For CaF2 (fluorite), the pressure is sought at which the density comes to 3.408 g/cm³, with a tolerance of 0.020 g/cm³. Each run is a PBEsol calculation in Quantum ESPRESSO 7.5. Calculations are available only at 0, 4, 8 and 16 GPa.

A first calculation at 0 GPa yields 3.260 g/cm³.
So far the value is too low. It is known that pressure raises the density. The next run accordingly used 4 GPa and obtained 3.399 g/cm³.
The result is close enough to 3.408 g/cm³ to lie within the tolerance, so the search stops here.